Which pressure brings the lattice parameter c of PtSe2 (CdI2 type) to 4.794 Å? We accept results within 0.004 Å. Each run is done with SIESTA 5.4.2 at the LDA level. The list of possible settings is fixed: 0, 0.5, 1, 1.5 and 2 GPa. Runs at other settings are not possible.

Run 1 is at 0.5 GPa and gives 4.855 Å.

The search stands at a value that is too high. It is known that pressure usually shortens the lattice parameters. Following that, the next setting is 1.5 GPa. It gives 4.812 Å.

Drawing a straight line through the last two results gives about 1.92 GPa. The next run is at 2 GPa, the nearest option. The result is 4.793 Å.

That is close enough to 4.794 Å. We stop after three runs.

The table below lists every run described above, in the order it was made.

| pressure (GPa) | c (Å) |
|---|---|
| 0.5 | 4.855 |
| 1.5 | 4.812 |
| 2 | 4.793 |